At which biaxial strain in the (100) plane does the mean nearest-neighbour distance of TaW (Cmme) come to 2.7293 Å, within 0.0005 Å? We find out with PBEsol in GPAW. We can run the calculation only at -1, -0.5, 0, +0.5 and +1 %.

The search starts at -0.5 %, with a result of 2.7244 Å. Here stretching a crystal usually moves its atoms apart. Our result is too low, so 0 % is the sensible next step. It yields 2.7267 Å. A straight line through the last two runs reaches the target at about +0.57 %. The nearest available setting is +0.5 %. It gives 2.7291 Å. This is close enough. We end the search here.

For reference, the table collects all runs in order.

```
strain (%)  mean nearest-neighbour distance (Å)
-0.5                                     2.7244
0                                        2.7267
0.5                                      2.7291
```